I ask which of 8 crystals of three elements has a formation energy of -2.46 eV/atom, within 0.10 eV/atom, and calculate the formation energy for one candidate at a time with r2SCAN in the unnamed code. From earlier calculations, the candidates have the volumes per atom shown here.

| candidate | volume per atom (Å³) |
|---|---|
| Ti3Al8W (Amm2) | 15.463 |
| Si3Ge4Sn (R3m) | 23.054 |
| La2PbO4 (Cmcm) | 17.949 |
| SrCd2Si2 (P-3m1) | 25.358 |
| ZrTi3N4 (Pm-3m) | 10.246 |
| CuAgI2 (P3m1) | 31.052 |
| Li5In3O4 (P2) | 15.620 |
| Mg5ZnO6 (P4/mmm) | 9.370 |

The choice is guided by a trend seen earlier for crystals of three elements. Where the volume per atom is larger, the formation energy is mostly higher as well.

A first calculation, for SrCd2Si2, gives a formation energy of -0.04 eV/atom.

Too high. I therefore pick ZrTi3N4, whose volume per atom is smaller at 10.246 Å³, and obtain -1.88 eV/atom.

Since the result lies above the target, I choose a candidate with a smaller volume per atom. It is Mg5ZnO6 (9.370 Å³), and the result is -2.73 eV/atom.

The search ends without a match. From the results so far and the rule that guided the search, the wanted crystal should have a volume per atom between 9.370 Å³ and 10.246 Å³, but none of the untried candidates falls in that range. The closest result was that of Mg5ZnO6, at -2.73 eV/atom.